Crystals of two elements: screening by Fermi velocity

Target: a Fermi velocity of 8.146 ×10⁵ m/s ± 0.300 ×10⁵ m/s, sought among 8 crystals of two elements. Each candidate is a separate PBE calculation in GPAW.

For each candidate, the volume per atom is already known from earlier calculations and is given here.

```
candidate          volume per atom (Å³)
CuSe (rock salt)                 17.060
TiW (Cmme)                       16.531
TiSi2 (Immm)                     14.234
LiCd (Fd-3m)                     18.948
YIn3 (Cu3Au type)                24.940
AlCo3 (Immm)                     11.551
SiPb (I-4m2)                     24.573
Sn3C (P3m1)                      24.315
```

Among crystals of two elements, a larger volume per atom has mostly gone with a higher Fermi velocity in earlier results. The search used this as a guide. Starting with SiPb, the calculated Fermi velocity is 11.482 ×10⁵ m/s. With the result too high, the next choice is LiCd, which has a smaller volume per atom (18.948 Å³). The calculation gives 10.146 ×10⁵ m/s. As the result exceeds the target, the next candidate has a smaller volume per atom. TiW (16.531 Å³) yields 2.883 ×10⁵ m/s. Taking the last two results as points on a straight line places the target at a volume per atom near 18.282 Å³. With 17.060 Å³, CuSe is the nearest remaining candidate. It gives 8.048 ×10⁵ m/s. This crystal is therefore the one sought, and the search ends here.